Using rVV10 in the unnamed plane-wave code, we calculate the maximum gap near the Fermi level of 12 point defects in crystals that contain bismuth one by one until a value of 0.56 eV, within 0.03 eV, is found. Earlier calculations give the distance to the site's neighbours for every candidate, as listed in the following table.

\begin{tabular}{lrrr}
\hline
candidate & crystal structure & defect & mean distance to neighbours (Å) \\
\hline
Bi4Sb2Te9 & C2/m & Sc-doped, cell of 30 atoms & 3.01 \\
GeSnBi4Te8 & C2/m & Br-doped, cell of 28 atoms & 3.15 \\
Bi3SbTe5Se & R3m & S-doped, cell of 40 atoms & 2.84 \\
BiI & C2/m & Br-doped, cell of 24 atoms & 3.00 \\
Bi3SbTe6 & R3m & Hf-doped, cell of 40 atoms & 2.96 \\
GeBi2Te4 & R-3m & S-doped, cell of 28 atoms & 2.81 \\
BiSbTeSe2 & R3m & I-doped, cell of 35 atoms & 3.40 \\
Bi2Sb2Te5S & Cm & Pb-doped, cell of 30 atoms & 3.25 \\
SrBi2O4 & C2/m & 6.25\% S & 2.51 \\
Bi4Sb2Te8S & C2/m & Mg-doped, cell of 30 atoms & 2.96 \\
BiS2 & C2/m & Sb-doped, cell of 36 atoms & 2.76 \\
SnBiSbTe4 & C2/m & Ag-doped, cell of 42 atoms & 3.09 \\
\hline
\end{tabular}

Earlier results for point defects in crystals that contain bismuth link a larger distance to the site's neighbours to a smaller maximum gap near the Fermi level in most cases, and the candidates are chosen accordingly.

1. We start with Sb-doped BiS2, which gives 0.96 eV.
2. The value is too high. We therefore turn to Hf-doped Bi3SbTe6, whose distance to the site's neighbours is larger at 2.96 Å, and obtain 0.36 eV.
3. Linear estimation from the last two results points to a distance to the site's neighbours of about 2.89 Å. We take S-doped Bi3SbTe5Se, whose distance to the site's neighbours of 2.84 Å is the closest available, and obtain 0.23 eV.
4. The result for S-doped Bi3SbTe5Se moved away from the target, against the rule of thumb, so the distance to the site's neighbours is not the only factor. The search continues. Being below the target, the result calls for a smaller distance to the site's neighbours. The next candidate, S-doped GeBi2Te4 at 2.81 Å, gives 0.57 eV.

This crystal meets the target, and no further candidates are examined.